The task is to find, among 9 single layers, a crystal whose electron affinity is 5.0 eV to within 0.1 eV. I run r2SCAN calculations in VASP 6.6.1 for one candidate after another. Before these calculations, I relaxed the crystal structures with PBEsol. The table shows the band gap of the candidates, taken from earlier calculations.

<table>
<tr><th>candidate</th><th>band gap (eV)</th></tr>
<tr><td>VSeS</td><td>0.489</td></tr>
<tr><td>PdPtTe2S2</td><td>1.302</td></tr>
<tr><td>ZrTiSnS6</td><td>1.028</td></tr>
<tr><td>GaIn2Se3</td><td>2.207</td></tr>
<tr><td>Pt2Se3S</td><td>1.690</td></tr>
<tr><td>P2O3</td><td>4.437</td></tr>
<tr><td>TiS3</td><td>0.543</td></tr>
<tr><td>GaSe</td><td>2.342</td></tr>
<tr><td>HfMoSnS6</td><td>0.276</td></tr>
</table>

Earlier results on single layers link a larger band gap to a smaller electron affinity in most cases, and I rely on that when picking candidates. The first candidate is GaSe. Its electron affinity comes out as 3.4 eV. The result lies below the target. Next I take TiS3, with a smaller band gap of 0.543 eV, and obtain 5.0 eV. With this crystal I have found the one with 5.0 eV, after two runs in all.